## Finding the share of N replaced by As at which BN (zinc blende) reaches a target longitudinal speed of sound

At which share of N replaced by As does the longitudinal speed of sound of BN (zinc blende) reach 7.800 km/s, within 0.200 km/s? Calculations with PET-OMAD-S in UPET 0.3.1 are used to find it. The available settings are 0, 25, 50, 75 and 100 %, and runs at any other setting are not possible.

The search begins at 25 %, which gives 11.174 km/s.

Since one run cannot show the direction, and the value is above the target, the next run is at 50 %. It yields 8.839 km/s.

Moving further the same way, to 75 %, gives 8.315 km/s.

From the last two runs, a linear estimate gives roughly 100 %. The closest setting that can be used is 100 %. It yields 7.289 km/s.

No setting meets the tolerance. 75 % and 100 % are neighbours and bracket the target of 7.800 km/s, but neither result is close enough. The closest is 100 %, with 7.289 km/s. Linear interpolation between the two reaches 7.800 km/s at about 88 %.